Which of the crystals of two elements has the wanted minimum direct gap?

Here the question is which of 13 crystals of two elements reaches a minimum direct gap of 4.4 eV, within 0.1 eV. The candidates are calculated with optB86b-vdW in VASP 6.6.1, one at a time. The crystal structures were relaxed beforehand with PBEsol, a different method from the one used for these values.

Each candidate's mean atomic mass is known in advance. The values are as follows.

| candidate | mean atomic mass (u) |
|---|---|
| Si2Ge (Cm) | 42.93 |
| TiO2 (P4_2/mnm) | 26.62 |
| Ge3N4 (P6_3/m) | 39.13 |
| GeTe (R3m) | 100.11 |
| SiGe (Pm) | 50.36 |
| Si7Ge (Amm2) | 33.65 |
| YN (rock salt) | 51.46 |
| Ge3C5 (P-43m) | 34.74 |
| NaN3 (C2/m) | 16.25 |
| ZrO2 (P2_1/c) | 41.07 |
| HgS (P3_221) | 116.33 |
| SnC (P6_3mc) | 65.36 |
| AlSb (zinc blende) | 74.37 |

The choice is guided by earlier results for crystals of two elements. In these, a higher mean atomic mass mostly comes with a smaller minimum direct gap.

The search starts with YN, which gives 0.5 eV. That is too low, so the next candidate should have a lower mean atomic mass: NaN3, at 16.25 u. It gives 4.4 eV. This matches the target within the tolerance, so this crystal is the one we were looking for.